We calculate the substitution energy of 9 antimony-doped crystals with PBEsol in the unnamed code, one candidate at a time, until one comes within 0.20 eV of 6.82 eV.

For reference, the candidates and their distances to the site's neighbours from earlier calculations are:

```
candidate   crystal structure                      defect  mean distance to neighbours (Å)
Pd                        fcc  Sb-doped, cell of 27 atoms                            2.756
FeCo                CsCl type  Sb-doped, cell of 32 atoms                            2.516
TaSi4C5                  P3m1  Sb-doped, cell of 40 atoms                            2.150
Cu2HgSnTe4              I-42m  Sb-doped, cell of 32 atoms                            2.860
LiInSe2              I4_1/amd  Sb-doped, cell of 32 atoms                            2.944
ZrN                 rock salt  Sb-doped, cell of 32 atoms                            2.305
VMoN2                   P-6m2  Sb-doped, cell of 36 atoms                            2.247
NbN                   WC type  Sb-doped, cell of 36 atoms                            2.374
UOs2Si2                I4/mmm  Sb-doped, cell of 40 atoms                            2.559
```

For antimony-doped crystals, earlier calculations suggest that as distance to the site's neighbours rises, substitution energy tends to fall. The choice of the next candidate follows this trend.

Our first calculation is for Sb-doped LiInSe2, with a result of 2.02 eV.

That is too low, so we move to a crystal with a smaller distance to the site's neighbours: Sb-doped FeCo, at 2.516 Å. It gives 0.60 eV.

With Sb-doped FeCo, the result moved away from the target. The distance to the site's neighbours is a useful guide here, but not a complete one. Since we fell short, the next choice is Sb-doped VMoN2, with a smaller distance to the site's neighbours of 2.247 Å. Its result is 6.90 eV.

That matches 6.82 eV within the tolerance, so this crystal is the one, found after three runs.